Candidates from a set of 14 films with (11-20) faces are calculated in turn, with r2SCAN in VASP, until one has an ionisation energy within 0.060 eV of 4.553 eV. Relaxation of the structures was done separately, with PBEsol, before the present calculations. Earlier calculations give the band gap for every candidate. The values are as follows.

| candidate | crystal structure | film | band gap (eV) |
|---|---|---|---|
| Al4SbAs2P(11-20) | R3m | 8.1 Å | 1.15 |
| Mg3TeSeS(11-20) | P3m1 | 8.5 Å | 2.93 |
| Ga2In2SbAsN2(11-20) | – | 7 Å, Sb at the surface | 0.23 |
| Si2GeSn(11-20) | P3m1 | 6.1 Å, H-capped | 2.11 |
| AgInTe2(11-20) | R-3m | 4.2 Å | 2.05 |
| Hg5Se4S(11-20) | R3m | 6.5 Å | 0.97 |
| NiTeSe(11-20) | P3m1 | 3.7 Å | 0.15 |
| Pb2TeSe(11-20) | R-3m | 8.9 Å | 1.20 |
| Al2TeC(11-20) | R3m | 9.1 Å | 0.72 |
| Ga2In2SbAs3(11-20) | R3m | 6.4 Å | 0.48 |
| Al4GaP5(11-20) | R3m | 3.9 Å | 2.48 |
| Pb2SeS(11-20) | P3m1 | 7.6 Å | 1.76 |
| MnTe(11-20) | wurtzite | 6.6 Å | 0.70 |
| AlBAsN(11-20) | R3m | 9.8 Å | 1.01 |

In earlier results for films with (11-20) faces, the band gap and the ionisation energy mostly rise together: a larger band gap comes with a higher ionisation energy. The search uses this.

The first candidate is Pb2SeS(11-20). Its ionisation energy comes out as 4.725 eV.

The result exceeds the target. The next candidate should have a smaller band gap, and Pb2TeSe(11-20), at 1.20 eV, is chosen. It yields 4.875 eV.

The rule of thumb fails for Pb2TeSe(11-20), whose result moved away from the target. The band gap is therefore only a partial guide, and the search continues. To bring the value down, a candidate with a smaller band gap is taken: MnTe(11-20), at 0.70 eV. The result is 4.893 eV.

Contrary to the expected tendency, MnTe(11-20) lies further from the target than before. The band gap alone does not decide the outcome, and the search goes on. To bring the value down, a candidate with a smaller band gap is taken: NiTeSe(11-20), at 0.15 eV. The result is 4.441 eV.

A straight line through the two most recent points reaches the target at a band gap of roughly 0.29 eV. The nearest candidate left is Ga2In2SbAsN2(11-20), at 0.23 eV, and its result is 4.536 eV.

This crystal is the one sought, and the search ends.